Biaxial strain in the (001) plane as a control on the strain normal to the plane of Si7Ge (P-43m)

The aim is to find the biaxial strain in the (001) plane at which Si7Ge (P-43m) attains a strain normal to the plane of 1.06 %, to within 0.20 %. Calculations with PBEsol in VASP provide the answer. We restrict the runs to -2.4, -1.2, +1.2 and +2.4 %, and no intermediate settings are computed.

The first run, at +1.2 %, gives -0.96 %.

The value so far is too low. Since a crystal that is stretched in a plane usually gets thinner across it, the search moves to -1.2 %, which gives 0.94 %.

This is within the tolerance of the target value, so the search ends.